Screening crystals that contain palladium for a target density of states near the Fermi level

Among 8 crystals that contain palladium, which one has a density of states near the Fermi level of 0.455 states/eV per atom? The tolerance is 0.020 states/eV per atom. Candidates are calculated one after another with r2SCAN+rVV10 in the unnamed code. The atomic positions and cell shapes were taken from a prior PBE relaxation. Below, the candidates are listed with their known mean atomic mass.

| candidate | mean atomic mass (u) |
|---|---|
| CuPd5Sn2 (Pmm2) | 104 |
| Co2PdPt (Pmmm) | 105 |
| Pd4SiGe (P-6m2) | 88 |
| PdPt3Si3Ge (Pm) | 106 |
| PdPtSi2 (P2_1/m) | 89 |
| Fe3CoNiPd (Amm2) | 65 |
| Pd3PtSi2Ge2 (Amm2) | 89 |
| PdPtF6 (R-3) | 52 |

Within crystals that contain palladium, the mean atomic masses and densities of states near the Fermi level from earlier results mostly move in opposite directions. A higher mean atomic mass thus points to a lower density of states near the Fermi level. This guides which candidate is tried next.

The search begins with Pd3PtSi2Ge2, which gives a density of states near the Fermi level of 0.212 states/eV per atom.

Too low, so we move to a lower mean atomic mass. The candidate is Fe3CoNiPd, at 65 u. The calculation yields 0.857 states/eV per atom.

Too high, so we move to a higher mean atomic mass. The candidate is Pd4SiGe, at 88 u. The calculation yields 0.456 states/eV per atom.

This crystal meets the requirement. The search ends after three runs.